Our aim is a uniaxial stress of -12.84 GPa for Nb2Mo2CN3 (P3m1), within 1.00 GPa. The setting to vary is the strain along [0001] under uniaxial stress, and each run is a MACE-MPA-0 calculation in MACE 0.3.16. Runs can be done at -2.4, -1.2, +1.2 and +2.4 %, but not at any setting in between or beyond.

Our starting point is +2.4 %, which gives 12.05 GPa. The current result is too high. Given that more stretching needs more tensile stress, the setting -1.2 % is the sensible next step, and it yields -6.15 GPa. From a straight line through the two latest results, the target should be reached at about -2.5 %. Running at -2.4 %, the nearest option, gives -12.41 GPa. This result is close enough, so no further runs are needed.